Calculations at the SevenNet-l3i5 level in SevenNet were used to locate the pressure at which TiAl6Ru3 (Amm2) attains a mean nearest-neighbour distance of 2.5855 Å, to within 0.0040 Å. Runs can be carried out only at 0, 5, 10 and 20 GPa, with no intermediate settings.

A first calculation at 20 GPa gives a value of 2.5092 Å.
It is known that pressure usually brings the atoms closer together. As the value reached so far is too low, the search moves to the side this points to, where 10 GPa gives 2.5447 Å.
The linear estimate based on the last two runs is about -1.5 GPa, and the closest setting that can be used, 0 GPa, gives 2.5877 Å.
Since this is within the tolerance, the search is complete after three runs.

For completeness, every run discussed in this section is collected in the following table in chronological order.

| pressure (GPa) | mean nearest-neighbour distance (Å) |
|---|---|
| 20 | 2.5092 |
| 10 | 2.5447 |
| 0 | 2.5877 |